## Search for the strain along [001] under uniaxial stress that gives TiSi (Pnma) a target mean nearest-neighbour distance

The strain along [001] under uniaxial stress is to be found at which TiSi (Pnma) has a mean nearest-neighbour distance of 2.4756 Å, within 0.0004 Å. Calculations are done with PBEsol in VASP. No settings other than -1, 0, +1 and +2 % are available for runs.

A first run at 0 % gives 2.4676 Å. So far the result is too low. It is known that stretching a crystal usually moves its atoms apart. The next setting was therefore +1 %, which gave 2.4757 Å. The target is reached within the tolerance, and the search is stopped. Interpolation between runs puts exactly 2.4756 Å at about +0.99 %.